We have 11 crystals of three elements and want the one whose maximum zone-centre phonon frequency without LO shift is 372.80 cm⁻¹, give or take 10.00 cm⁻¹. Each candidate is calculated separately with AM05 in SIESTA.

The mean nearest-neighbour distance of every candidate is available from previous calculations, listed below.

| candidate | structure | mean nearest-neighbour distance (Å) |
|---|---|---|
| CdSiAs2 | I-42d | 2.448 |
| ScInN2 | R-3m | 2.268 |
| NiCu2Ag | P4/mmm | 2.573 |
| AlInO3 | R3m | 1.949 |
| MgCuO2 | P-6m2 | 2.016 |
| Sc3InN | Pm-3m | 2.400 |
| Li2HgBi | F-43m | 3.055 |
| ZrSiS | P4/nmm | 2.590 |
| AlGaCo2 | P4/mmm | 2.457 |
| In4AsP3 | P-4m2 | 2.579 |
| YSc2N3 | I4/mmm | 2.214 |

Earlier results for crystals of three elements show that those with a larger mean nearest-neighbour distance mostly have a lower maximum zone-centre phonon frequency without LO shift. That is a useful guide when choosing the next candidate. First up is In4AsP3, with a maximum zone-centre phonon frequency without LO shift of 323.25 cm⁻¹. We are below the target, so I chose AlGaCo2, which has a smaller mean nearest-neighbour distance (2.457 Å). The calculation gives 375.96 cm⁻¹. With 375.96 cm⁻¹, AlGaCo2 is close enough to 372.80 cm⁻¹. The search needed two runs.